## Screening crystals of space group P-1 by band gap

Target: a band gap of 4.75 eV, within 0.20 eV. Candidates: 13 crystals of space group P-1. Each is calculated in turn with HSE06@PBE in GPAW. The structures used here are PBEsol relaxations. The table lists the known mean atomic mass for each candidate.

| candidate | mean atomic mass (u) |
|---|---|
| KLi4NbO5 | 21.80 |
| Ca2MgSb2H4O10 | 26.95 |
| Ca2MgAs2H4O10 | 22.02 |
| Ba2LaRuO6 | 61.06 |
| SrC2 | 37.21 |
| Ca2MgBi2H4O10 | 36.13 |
| RbKAs2F12 | 31.40 |
| K4SnO4 | 37.68 |
| TaNbO5 | 50.55 |
| Hf2SiSnO8 | 52.65 |
| YNbO4 | 40.97 |
| Ca2MgP2H4O10 | 17.39 |
| SrCaMg2O8 | 25.36 |

Among crystals of space group P-1, a higher mean atomic mass has mostly gone with a smaller band gap in earlier results. The choice follows this trend.

The search starts with YNbO4, which gives 5.28 eV. That is too high, so the next candidate has a higher mean atomic mass: TaNbO5, at 50.55 u. It gives 4.77 eV. The result lies within the tolerance, so this is the crystal being sought.